## Searching crystals that contain indium for a wanted effective electron mass

Target: an effective electron mass of 0.086 mₑ, within 0.020 mₑ, among 12 crystals that contain indium. Each candidate is calculated separately with PBE in CP2K. We already have the band gap for all candidates from earlier calculations:

```
candidate            band gap (eV)
YSc2AlIn2N6 (C2)               1.6
YAl2InN4 (P-42m)               1.3
ScAlInN3 (C2/c)                2.0
ZnIn2Te4 (I-4)                 0.8
Li2InFeO4 (I-4m2)              1.1
AlGa3InP5 (Imm2)               1.4
YGa2InO6 (P-3m1)               1.6
InOF (Fddd)                    1.3
TaInO4 (Cmc2_1)                2.1
Ga4InP5 (Imm2)                 1.1
Li2In2SiGe3O12 (P1)            2.6
Al2In3As4P (Cm)                0.5
```

Among crystals that contain indium, a larger band gap has mostly gone with a larger effective electron mass in earlier results, so the search uses that as a guide.

The first run is for AlGa3InP5: 0.111 mₑ.

Too high. Going to a smaller band gap, I picked InOF (1.3 eV), which gives 0.210 mₑ.

Against the rule of thumb, InOF moved away from the target. Band gap is a guide, not the whole story. With the value above the target, a candidate with a smaller band gap is needed, and Li2InFeO4 (1.1 eV) gives 6.783 mₑ.

With Li2InFeO4, the result moved off target despite its band gap. The search goes on. With the result above the target, we turned to Al2In3As4P, whose band gap of 0.5 eV is smaller. It yielded 0.040 mₑ.

Too low. Going to a larger band gap, I picked ZnIn2Te4 (0.8 eV), which gives 0.090 mₑ.

This result fits, so this crystal is the answer and the search ends.